# The pressure at which Hf2SiC (Pmmn) reaches the wanted lattice parameter c

For Hf2SiC (Pmmn), we want a lattice parameter c of 7.43 Å (within 0.01 Å) and ask which pressure gives it. Calculations with r2SCAN in VASP were used to find out. Our choice was restricted to the settings we could actually run, which were 0, 3, 6 and 12 GPa.

The first run, at 0 GPa, gives 7.52 Å. Our current value is too high. From physics we expect that pressure usually shortens the lattice parameters. Following that, we chose 6 GPa, and it gave 7.43 Å. That is within the tolerance, so the search stops here.